Here the task is to find, among 8 crystals of three elements, a crystal whose band gap is 3.921 eV, with a tolerance of 0.200 eV. Each candidate is calculated separately with WC, running Quantum ESPRESSO. Before these calculations, the structures had been relaxed with another method, namely r2SCAN+D3(BJ).

For every candidate the mean atomic mass is known in advance, as the following table shows.

```
candidate  structure  mean atomic mass (u)
HfSeS           C2/m                    97
NbSi2Bi       P6_3mc                    90
MgSnO2          P4mm                    44
NbWS4             Cm                    67
CSO              R3m                    20
CdH2O2         P-3m1                    29
TeCO             R3m                    52
NbBiC2        P6_3mc                    81
```

Within crystals of three elements, earlier results point to a trend: the mean atomic mass and the band gap mostly move in opposite directions. I choose the next candidate with this in mind.

I start with HfSeS, whose band gap comes out at 0.499 eV.

That is too low, so I turn to a crystal with a lower mean atomic mass: MgSnO2, at 44 u. It gives 1.493 eV.

The result is too low. The next candidate should have a lower mean atomic mass, so I take CSO, with 20 u, and obtain 4.665 eV.

From a linear estimate based on the last two results, the target should lie near a mean atomic mass of 26 u. The closest remaining candidate is CdH2O2 (29 u). It gives 1.564 eV.

Let me sum up where the search stands after four runs. Judging by the results and the rule I followed, the mean atomic mass I need lies between 20 u and 29 u. No candidate left untried has a mean atomic mass in that window. The best I found was 4.665 eV, for CSO.